Here the biaxial strain in the (11-20) plane is varied until the volume per atom of K3Li3AsP (R3m) lies within 0.050 Å³ of 26.927 Å³. Every run uses PBEsol and the program Quantum ESPRESSO. It should be borne in mind that the computations are limited to -1.5, -0.75, 0, +0.75 and +1.5 %.

A first calculation at -0.75 % yields 26.347 Å³. As the current value is too low and stretching a crystal usually gives it more volume, the search moves to 0 %. This gives 26.615 Å³. From a linear estimate, about +0.87 % should hit the target. The closest available setting is +0.75 %, and its result is 26.896 Å³. This is within the tolerance, so the search stops here.